### Selecting crystals of space group C2 that contain phosphorus by formation energy

This entry seeks, among 9 crystals of space group C2 that contain phosphorus, one with a formation energy of −0.55 eV/atom, within 0.07 eV/atom. The formation energy is calculated for one candidate at a time with PBEsol in VASP.

Below, the volume per atom of each candidate is given as found in earlier calculations.

| candidate | volume per atom (Å³) |
|---|---|
| Cd2Ge2As3P | 24.29 |
| Ta2Nb2P3N | 14.37 |
| VCrP8 | 14.88 |
| TaCrP8 | 15.75 |
| BPO4 | 10.43 |
| Mg3BeGe4P8 | 20.77 |
| NbCrP8 | 15.75 |
| LiZnPTe2Se2 | 27.08 |
| Pb3P2O8 | 13.98 |

In earlier results for crystals of space group C2 that contain phosphorus, crystals whose volume per atom is larger mostly had a higher formation energy. The search follows this rule within the family. Ta2Nb2P3N comes first. Its formation energy is −0.92 eV/atom. With the result too low, TaCrP8 is chosen for its larger volume per atom of 15.75 Å³. It returns −0.35 eV/atom. Joining the two latest results by a straight line points to a volume per atom of roughly 15.27 Å³. VCrP8, with 14.88 Å³, is nearest among those left and yields −0.41 eV/atom. Search outcome: based on the results so far and the rule that guided the search, the wanted crystal should have a volume per atom between 14.37 Å³ and 14.88 Å³. None of the untried candidates falls in that range. The closest result was that of VCrP8, at −0.41 eV/atom.